Matching a wanted formation energy within crystals that contain thallium

Among 12 crystals that contain thallium, we are looking for a formation energy of -0.85 eV/atom, within 0.03 eV/atom, calculating one candidate after another with PET-OMat-S in UPET.

For each candidate, the volume per atom is known from calculations done before. The values are:

<table>
<tr><th>candidate</th><th>volume per atom (Å³)</th></tr>
<tr><td>YTl3 (Cu3Au type)</td><td>27.3</td></tr>
<tr><td>TlFe3Se3 (P6_3/m)</td><td>21.8</td></tr>
<tr><td>Y3ZnTlAs3P (R3m)</td><td>32.3</td></tr>
<tr><td>In2TlP3 (I-4m2)</td><td>27.1</td></tr>
<tr><td>AlTlAsP (R3m)</td><td>25.8</td></tr>
<tr><td>Tl3AsS3 (R3m)</td><td>29.3</td></tr>
<tr><td>La3V3Tl2C2 (P-4m2)</td><td>21.6</td></tr>
<tr><td>AlTlAsP (Pmn2_1)</td><td>25.6</td></tr>
<tr><td>Tl3Au (Pm-3n)</td><td>28.3</td></tr>
<tr><td>Tl3SbBr6 (Fm-3m)</td><td>41.4</td></tr>
<tr><td>Tl2Te5 (I4/m)</td><td>37.4</td></tr>
<tr><td>TlGeI3 (cubic perovskite)</td><td>41.6</td></tr>
</table>

For crystals that contain thallium, past results suggest that a lower formation energy usually comes with a larger volume per atom. We pick candidates with that in mind. The search opens with La3V3Tl2C2. Its formation energy is 0.10 eV/atom. Too high. Going to a larger volume per atom, we tried Tl3SbBr6 (41.4 Å³) and got -0.84 eV/atom. This crystal meets the target of -0.85 eV/atom, which completes the search.